# Search over biaxial strain in the (0001) plane for a target in-plane stress of Al4Te2SeS (P3m1)

The task was to determine at which biaxial strain in the (0001) plane Al4Te2SeS (P3m1) has an in-plane stress of 1.4 GPa to within 0.3 GPa. I answered it with PBE+D3(BJ) runs in VASP 6.6.1. I can only run calculations at the following settings: -3, -1.5, +1.5 and +3 %.

I started at −1.5 % and obtained −1.6 GPa.

The last value was too low. Because more stretching needs more tensile stress, I chose +1.5 % for the next run, and it gave 1.4 GPa.

The result lies within the tolerance of the target, so no further runs are needed.